Matching a target elastic constant C13 within crystals that contain aluminium

Using PBE in Quantum ESPRESSO, I calculate the elastic constant C13 of one candidate at a time, looking among 10 crystals that contain aluminium for a value of 50.3 GPa within 3.0 GPa.

Earlier calculations supply the following formation energies for the candidates.

```
candidate           formation energy (eV/atom)
ZnAlInS4 (R3m)                          -0.744
AlInS3 (R3c)                            -0.755
Y2ScAlN4 (R3m)                          -1.486
AlGa2As2P (P3m1)                        -0.416
Al5GaN6 (R3)                            -1.229
Sc2AlN3 (I-4m2)                         -1.463
MnAl (P4/mmm)                           -0.275
Ba2NbAlO6 (P4/mmm)                      -2.870
AlInP2 (P-4m2)                          -0.424
Al2AsP (R3m)                            -0.554
```

Within crystals that contain aluminium, earlier results link a higher formation energy to a lower elastic constant C13 in most cases. I let this steer the search.

First, Al2AsP: 37.1 GPa.

Since the value falls short, I move to a lower formation energy and choose ZnAlInS4 (-0.744 eV/atom). The result is 49.8 GPa.

This crystal meets the target, which ends the search after two runs.